In this section, the biaxial strain in the (001) plane was sought at which the band gap of Ge2OF2 (C2/m) reached 3.06 eV to within 0.01 eV. The runs were made with vdW-DF-cx in SIESTA 5.4.2. Calculations could be performed at -1.5, -1, -0.5 and 0 %, and at these settings alone.

At 0 %, the first calculation yielded 3.09 eV. The first run used the extreme setting at one end of the available range, and its value was already too high. Only settings on one side of it could therefore bring the value down, and the next run used -1 %, which gave 3.03 eV.

The last two runs, joined by a straight line, pointed to about -0.50 %. The next run was therefore made at -0.5 %, the nearest setting available, and gave 3.06 eV. The result was therefore close enough to the target of 3.06 eV, and no further runs were made.

The complete record of runs, in the order in which they were made, is given in the following table.

| strain (%) | band gap (eV) |
|---|---|
| 0 | 3.09 |
| -1 | 3.03 |
| -0.5 | 3.06 |